Finding the biaxial strain in the (001) plane that gives Ti2SiC (Pmm2) a desired volume per atom

Suppose we need the volume per atom of Ti2SiC (Pmm2) to be 13.493 Å³, within 0.020 Å³. Calculations with MACE-MPA-0 in MACE 0.3.16 tell us which biaxial strain in the (001) plane achieves this. Calculations are available only at the following settings: 0, +0.8, +1.6 and +2.4 %.

The first run, at 0 %, gives 13.381 Å³. The value so far is too low. Since stretching a crystal usually gives it more volume, the next setting to try is +1.6 %, which gives 13.613 Å³. A linear estimate from the last two points puts the target near +0.77 %, so we run at +0.8 %, the closest setting, and obtain 13.497 Å³. That is close enough to the target of 13.493 Å³, and the search stops.